## Mean nearest-neighbour distance across crystals of space group R3m and choice of a crystal with the wanted value

The aim is to identify, among 12 crystals of space group R3m, one with a mean nearest-neighbour distance of 2.328 Å (within 0.030 Å), calculating candidates one after another with SevenNet-0 in SevenNet. For each candidate, the known mean atomic mass is given in the following table.

```
candidate   mean atomic mass (u)
Ge9Pb                       86.1
Co2PtRuSi8                  53.2
NaVS2                       34.5
Sc3AlInN5                   34.7
Li2Zn2PN                    31.6
AlCuO2                      30.6
AlB4As4N                    38.4
Mg2PBr                      39.9
Zn3GeO4                     41.6
Al4InN5                     29.3
CdHgTeS                    118.2
MgSnN2                      42.8
```

Since, for crystals of space group R3m, a higher mean atomic mass has mostly been found together with a larger mean nearest-neighbour distance, this trend served as a guide for the choice.

To begin, Sc3AlInN5 is taken, giving a mean nearest-neighbour distance of 2.212 Å.

Since the value is below the target, the next choice is MgSnN2, whose mean atomic mass is higher at 42.8 u. The result is 2.070 Å.

Contrary to the rule of thumb, the value for MgSnN2 lies further from the target, which indicates that the mean atomic mass alone does not decide the outcome. Since the value falls short, a candidate with a higher mean atomic mass comes next. That is Co2PtRuSi8 (53.2 u), which gives 2.329 Å.

This crystal is therefore the one sought, and the search ends here.